The search looks among 11 crystals of space group Cmc2_1 for one with a mean nearest-neighbour distance of 2.1537 Å, within 0.0200 Å. Each candidate is calculated in turn with HSE06 in VASP. Each candidate's mean atomic mass is known beforehand, as listed below.

```
candidate  mean atomic mass (u)
BaSrSnO4                     58
BaCaSnO4                     51
Ag2GeS3                      64
Si3Ge2C                      40
BaSnPbO4                     75
Zn3TeS2                      65
K2S3                         35
LaTaO4                       64
Si2N2O                       20
Si3GeC2                      30
CdHg2Se3                    125
```

In crystals of space group Cmc2_1, the mean atomic mass and the mean nearest-neighbour distance mostly rise together, as earlier results show. Those with a higher mean atomic mass thus tend to have a larger mean nearest-neighbour distance. This guided the search.

The first candidate is Ag2GeS3. Its mean nearest-neighbour distance is 2.3107 Å. The result is too high. The next crystal, BaCaSnO4, has a lower mean atomic mass of 51 u. It yields 2.1609 Å. This crystal is therefore the one sought.